# Screening crystals with the rock-salt structure for a target transverse speed of sound

Which of these 8 crystals with the rock-salt structure has a transverse speed of sound of 2.47 km/s, within 0.05 km/s? The transverse speed of sound is calculated with PET-MAD-S 1.6 in UPET, one candidate at a time.

The mean nearest-neighbour distance of every candidate is already known from earlier calculations:

| candidate | mean nearest-neighbour distance (Å) |
|---|---|
| GaN | 2.110 |
| SnSb | 3.062 |
| HfN | 2.265 |
| NbC | 2.250 |
| GeSe | 2.819 |
| GeTe | 2.986 |
| LiCl | 2.560 |
| MgSe | 2.738 |

In earlier results for crystals with the rock-salt structure, the ones with a larger mean nearest-neighbour distance have mostly had a lower transverse speed of sound. We use this to pick the next candidate.

The search begins with GeSe, at 2.57 km/s.

That is too high, so next comes a crystal with a larger mean nearest-neighbour distance: GeTe, at 2.986 Å. It gives 2.44 km/s.

So this is the crystal we were looking for.